This section seeks, among 16 crystals that contain aluminium, one whose transverse speed of sound is 3.657 km/s within 0.100 km/s. Each candidate is calculated in turn with PBEsol in VASP.

The table below lists the mean nearest-neighbour distance of each candidate, taken from earlier calculations.

| candidate | structure | mean nearest-neighbour distance (Å) |
|---|---|---|
| AlRu | NiAs type | 2.57 |
| Al3InSb2As2 | P-4m2 | 2.58 |
| Al3Pt5 | Cmmm | 2.60 |
| Al2InSi3C3N3 | P31m | 1.87 |
| Sc3AlN4 | Cmmm | 2.17 |
| ZrAl2 | cubic Laves | 2.79 |
| LaAlInN3 | P3m1 | 2.27 |
| Al3GaSb3As | Pm | 2.57 |
| Y3Sc2AlN6 | P2/m | 2.26 |
| Al2GaIn3As3P3 | Cm | 2.47 |
| YSc2Al3N6 | C2/m | 2.05 |
| AlAgPtRu | F-43m | 2.67 |
| Y3AlO6 | R3 | 2.03 |
| AlGaCu2O4 | P-3m1 | 1.88 |
| Al2GaBN4 | I-42m | 1.72 |
| SrAlSnH | P3m1 | 2.19 |

For crystals that contain aluminium, earlier results indicate that a larger mean nearest-neighbour distance usually comes with a lower transverse speed of sound. The search uses this as a guide.

For Al3GaSb3As, the first candidate, the transverse speed of sound comes out as 2.619 km/s. To bring the value up, the next candidate is LaAlInN3, whose mean nearest-neighbour distance is smaller at 2.27 Å. The result is 2.484 km/s. Against the rule of thumb, LaAlInN3 lands further from the target, which shows that mean nearest-neighbour distance alone does not decide the outcome. The search goes on. Since the value is too low, a crystal with a smaller mean nearest-neighbour distance is chosen next. This is Y3AlO6, with 2.03 Å, and it gives 3.690 km/s. The tolerance is satisfied, which identifies this crystal as the one the search was looking for.